The aim here is to find the pressure at which the change in volume per atom of SiSn3O8 (Cmmm) equals -8.18 % to within 0.30 %. The calculations use SevenNet-l3i5 as implemented in SevenNet. Calculations are available only at 5, 10, 15 and 20 GPa.

The first run, at 10 GPa, gives -4.64 %. The result lies above the target. To find out which way to move, a second run is made at 5 GPa, giving -2.47 %. A straight line through the previous two results crosses the target at about 18.2 GPa. Taking the nearest available setting, 20 GPa, yields -8.33 %. This satisfies the tolerance around the target -8.18 %, and the search concludes after three runs.

For reference, the runs described above are listed below in the sequence in which they were made.

```
pressure (GPa),change in volume (%)
10,-4.64
5,-2.47
20,-8.33
```